Crystals that contain tin and the search for a wanted minimum direct gap

We look among 10 crystals that contain tin for one whose minimum direct gap equals 2.06 eV to within 0.04 eV. Each candidate in turn receives a PBE+D3 calculation in CP2K.

For each candidate, the mean nearest-neighbour distance is already known from previous calculations. The table collects these values.

```
candidate         mean nearest-neighbour distance (Å)
SnS2 (Fd-3m)                                     2.61
Sn2Se3S (Pm)                                     2.70
SnO (P4/nmm)                                     2.27
GeSn3O8 (P2/m)                                   2.02
SnSeS (P2/m)                                     2.67
ZnSn2O3 (P2_1/m)                                 2.13
SnO2 (R32)                                       1.96
ZnSnBr6 (R3)                                     2.65
ZnSn3O4 (Amm2)                                   2.14
MgSnO2 (P4/nmm)                                  2.08
```

The choice of the next candidate follows a trend seen in earlier results for crystals that contain tin: a larger mean nearest-neighbour distance mostly comes with a smaller minimum direct gap. We take SnS2 first and obtain a minimum direct gap of 1.15 eV. The value lies below the target. We therefore choose MgSnO2, with a smaller mean nearest-neighbour distance of 2.08 Å, and obtain 1.81 eV. This result is too low, so we turn to a crystal with a smaller mean nearest-neighbour distance: SnO2, whose mean nearest-neighbour distance is 1.96 Å. It gives 2.08 eV. The crystal therefore satisfies the condition, and the search stops here.